### Adjusting the share of Al replaced by Zn until TaNbAl6 (P4/mmm) has the required distance to the site's neighbours

Goal: find the share of Al replaced by Zn at which TaNbAl6 (P4/mmm) has a distance to the site's neighbours of 2.823 Å (±0.001 Å). All runs used PBE in GPAW. Runs are only available at 0, 4.17, 8.33 and 16.67 %.

Starting at 4.17 %: 2.827 Å. Too high. With one point the direction is unclear, so a second run at 8.33 % gives 2.823 Å. This is within the tolerance, and the search is done.